**Searching crystals of space group C2/m for a chosen Debye temperature**

Goal: among 10 crystals of space group C2/m, find one whose Debye temperature is 314.41 K within 20.00 K. Method: PBE calculations in VASP 6.6.1, one candidate after another. The table below lists the volume per atom for each candidate. These values come from earlier calculations.

```
candidate   volume per atom (Å³)
Al2Ga2SiO8                  10.2
Sc2AlN3                     10.6
ZnAg2SnO4                   14.1
Mg4ZnSe5                    20.6
Mg4ZnS5                     17.6
Mg4ZnO5                      9.7
NaNiO2                      10.2
NaZr2BiO6                   17.2
AlIn2Cu3O6                  12.9
TiNbMo2                     16.4
```

Among crystals of space group C2/m, a larger volume per atom mostly goes with a lower Debye temperature, as earlier results show. We use this to choose among the candidates.

First, AlIn2Cu3O6 is calculated. The result is a Debye temperature of 398.96 K.

This is too high, so the next candidate should have a larger volume per atom. We take ZnAg2SnO4, whose volume per atom is 14.1 Å³. It gives 300.25 K.

The result lies within the tolerance around the target, which makes this crystal the answer to the search.